The task is to find, among 11 crystals of two elements, a crystal with a band gap of 5.633 eV, within 0.200 eV. Each candidate is calculated in turn with LDA in ABINIT. Earlier work has given us the formation energy for all candidates, shown in the following table.

| candidate | formation energy (eV/atom) |
|---|---|
| NbC (rock salt) | −0.6352 |
| VC (P6_3/mmc) | −0.3914 |
| Si5Ge (P3m1) | 0.0057 |
| Al2O3 (R3m) | −3.3579 |
| LiCl (zinc blende) | −2.0035 |
| LiCl (CsCl type) | −1.7593 |
| Ta3V (Fm-3m) | 0.0477 |
| SiO2 (P6_422) | −3.1570 |
| TaAl (Cmmm) | −0.2282 |
| ZrO2 (fluorite) | −3.8177 |
| BiSb (wurtzite) | 0.1788 |

Earlier results for crystals of two elements show that those with a higher formation energy mostly have a smaller band gap. We use this to guide the choice.

First up is BiSb. Its band gap is 0.000 eV.

We need to go up, so we try a lower formation energy: SiO2 at −3.1570 eV/atom, which gives 5.581 eV.

That matches the target of 5.633 eV, so this is the crystal we were looking for, found after two runs.